The bulk modulus of crystals that contain sulfur and the selection of a candidate

Among 10 crystals that contain sulfur, the aim is to find one with a bulk modulus of 46.60 GPa, within 1.00 GPa, calculating one candidate at a time with SevenNet-0 in SevenNet.

Values of the formation energy, known from earlier calculations, are collected below for all candidates.

| candidate | structure | formation energy (eV/atom) |
|---|---|---|
| MgZn5Se3S3 | P3m1 | −0.85 |
| Y2S3 | P-3m1 | −2.00 |
| Zn2TeS | P3m1 | −0.58 |
| SrSnSO2 | P4/mmm | −1.63 |
| Li2Ag2SO | Immm | −0.82 |
| Sn4Se3S5 | Cm | −0.37 |
| Zn2Cd2SeS3 | P3m1 | −0.68 |
| ZnS | wurtzite | −0.81 |
| MgHg3Se2S2 | Amm2 | −0.43 |
| Hg5Se2S3 | Cm | −0.16 |

Within crystals that contain sulfur, earlier results show that the bulk modulus is mostly lower where the formation energy is higher. This tendency guides the selection.

For Sn4Se3S5, the first candidate, the bulk modulus comes out as 28.96 GPa. Next comes Li2Ag2SO, chosen for its lower formation energy of −0.82 eV/atom because the last result was too low, and it yields 46.73 GPa. Since the result is close enough to the target of 46.60 GPa, this is the crystal sought, found after two runs.